**A crystal with the chosen effective electron mass among crystals of space group Pm**

Among 10 crystals of space group Pm, which one reaches an effective electron mass of 0.30 mₑ, to within 0.01 mₑ? Candidates are calculated one by one with GLLB-SC in GPAW 26.7.0. All structures had first been relaxed using r2SCAN. Below, the candidates are listed with their band gap, taken from earlier calculations.

| candidate | band gap (eV) |
|---|---|
| ZnCd3S4 | 2.512 |
| YGaIn2N4 | 1.669 |
| Cd6TeSe3S2 | 1.088 |
| ZnCd3Te4 | 1.363 |
| Zn6WMoN8 | 3.484 |
| MgZn3O4 | 2.976 |
| Bi4SeS3I4 | 3.068 |
| Mg3ZnCd4Te5Se3 | 1.894 |
| AlGa2In3P6 | 2.083 |
| ZnCd3Se4 | 1.499 |

Earlier results for crystals of space group Pm show that those with a larger band gap mostly have a larger effective electron mass. This guides the choice of the next candidate. I start with ZnCd3Te4, which gives 0.09 mₑ. The result is below the target. I turn to a crystal with a larger band gap, YGaIn2N4 (1.669 eV), which gives 0.16 mₑ. A straight line through the last two results puts the target at a band gap of about 2.281 eV. Of those left, AlGa2In3P6 comes nearest (2.083 eV). It gives 0.14 mₑ. The result for AlGa2In3P6 moved away from the target, against the rule of thumb, so band gap is not all that matters. The search continues. Since the value is too low, a larger band gap is needed. ZnCd3S4 has 2.512 eV and gives 0.18 mₑ. Since the value is too low, a larger band gap is needed. MgZn3O4 has 2.976 eV and gives 0.30 mₑ. This is the crystal that was looked for, so the search ends here.